Search for a prescribed maximum zone-centre phonon frequency without LO shift among crystals of three elements

This search identifies, among 16 crystals of three elements, a crystal whose maximum zone-centre phonon frequency without LO shift equals 568 cm⁻¹ within 20 cm⁻¹, calculating one candidate at a time (PET-OMat-S, UPET).

The mean nearest-neighbour distance of each candidate is known from earlier calculations, as listed below.

| candidate | mean nearest-neighbour distance (Å) |
|---|---|
| CoCuPt2 (P-6m2) | 2.64 |
| CrMoSe6 (Fm-3m) | 2.41 |
| HfNbSi4 (Amm2) | 2.55 |
| Ga4CuIr (I422) | 2.62 |
| Si3Ge5Sn2 (C2) | 2.48 |
| TaCo2Rh (P4/mmm) | 2.63 |
| ReWO6 (P4/mmm) | 1.91 |
| Ni2Mo3Si10 (I4/mmm) | 2.42 |
| TiNbC2 (P6_3mc) | 2.10 |
| NaLi3Se2 (Cmme) | 2.45 |
| Ta2W2Mo3 (C2/m) | 2.75 |
| CrCo2Si (Heusler) | 2.44 |
| Na2CuCl3 (P-3m1) | 2.71 |
| ScIn3O6 (R3) | 2.13 |
| ZnGeAs2 (I-42d) | 2.48 |
| SiSnC2 (R3m) | 1.96 |

The choice is guided by earlier results for crystals of three elements: those with a larger mean nearest-neighbour distance mostly have a lower maximum zone-centre phonon frequency without LO shift.

The calculation begins with SiSnC2 and yields 783 cm⁻¹. To lower the result, the next candidate has a larger mean nearest-neighbour distance: ScIn3O6 at 2.13 Å, yielding 582 cm⁻¹. With this result, the crystal matching 568 cm⁻¹ is found.